# Ta3SbO10 (P4mm): steering its volume per atom with the pressure

For Ta3SbO10 (P4mm), the goal is a volume per atom of 17.9 Å³, with a tolerance of 0.1 Å³. The setting to vary is the pressure, and each run is a PBEsol calculation in VASP. The available runs cover 0, 3, 6 and 9 GPa and nothing in between.

The first run, at 0 GPa, gives 18.7 Å³.

The value so far is too high. Since pressure lowers the volume per atom, the next setting to try is 6 GPa, which gives 17.9 Å³.

This result falls inside the tolerance, and the search stops here.